The question was at which share of Se replaced by Te the density of Ga4Se3S (Cm) came to 4.916 g/cm³, within 0.020 g/cm³. This was answered by r2SCAN+D3(BJ) calculations in the unnamed plane-wave code. Only the settings 0, 33.3, 66.7 and 100 % were available for runs.

Started at 100 %. Result: 5.100 g/cm³. The result of the first run, made at an end of the range of settings, was too high. That left only the settings on one side. 33.3 % was tried next and gave 4.902 g/cm³. This result was close enough to the target of 4.916 g/cm³, within the tolerance, and the search was finished. Interpolated between runs: exactly 4.916 g/cm³ at about 38.0 %.